Volume per atom of TaC (rock salt) as a function of biaxial strain in the (110) plane

At which biaxial strain in the (110) plane does the volume per atom of TaC (rock salt) equal 11.428 Å³, within 0.020 Å³? The question is answered by PET-OMat-S calculations in UPET 0.3.1. Results may be obtained at 0, +0.75, +1.5 and +2.25 %, but not at intermediate or other settings.

The first run, at 0 %, gives 11.223 Å³.

At this stage the result was too low. It is known that stretching a crystal usually gives it more volume. Accordingly, the search moved to +0.75 %, where the calculated value was 11.327 Å³.

Drawing a straight line through the two latest results gives about +1.48 % for the target. The run is made at +1.5 %, the nearest available setting, and yields 11.435 Å³.

As this is within the tolerance of the target value, no further runs were made. The search required three runs.